We next determine the pressure that gives ZrPtGe (half-Heusler) an electronic permittivity of 16.75, within 0.02, through a series of PBEsol calculations in Quantum ESPRESSO 7.5. Runs are available at 0, 2, 4 and 6 GPa and at no other settings.

Beginning at 4 GPa, we find 16.88.

The result is above the target, but from one run the direction to take is unclear. A run at 2 GPa gives 17.05.

The linear estimate based on the last two runs is about 5.5 GPa. Running at 6 GPa, the nearest setting on offer, gives 16.74.

At 6 GPa we obtain 16.74, close enough to 16.75, and the search ends after three runs.